Searching among films that contain indium for a given ionisation energy

Among 13 films that contain indium, the search is for a crystal with an ionisation energy of 4.9 eV, within 0.1 eV, and the candidates are taken one by one and calculated with r2SCAN using VASP. Before these calculations were carried out, the crystal structures had been relaxed with a different method, PBEsol. The band gap of each candidate, known from earlier calculations, is listed in the following table.

```
candidate,crystal structure,film,band gap (eV)
InAs(11-20),wurtzite,12.9 Å,1.077
InBSbP(11-20),P3m1,7.8 Å,0.982
YSc3InN5(010),Imm2,4.6 Å,1.492
GaInTe5(100),I-4,11.9 Å,1.200
LiInTe2(11-20),P3m1,11.3 Å,1.325
AlIn2P3(11-20),P3m1,8.1 Å,1.687
In2PBr(100),Pmn2_1,8.3 Å,0.687
In2PN(11-20),R3m,7.6 Å,0.821
YScIn2N4(010),Cm,6.6 Å,0.534
GaInSbAs(11-20),R3m,10.8 Å,0.885
InP(10-10),wurtzite,7.2 Å,1.544
Sc2InN3(10-10),P-3m1,11.2 Å,0.425
InI(001),–,"12 Å, In at the surface",1.736
```

Among films that contain indium, a larger band gap has mostly gone together with a higher ionisation energy in earlier results, which provides a guide for the search.

The search begins with Sc2InN3(10-10), whose ionisation energy comes out as 3.7 eV. Because the value is below the target, GaInTe5(100) is tried next, since its band gap of 1.200 eV is larger. It returns 5.6 eV. The last two results, joined by a straight line, point to a band gap of about 0.914 eV. The search therefore continues with GaInSbAs(11-20), whose band gap of 0.885 eV is the closest among those left, and obtains 4.9 eV. With this result, the crystal in question is identified as the one that was sought, after three runs in total.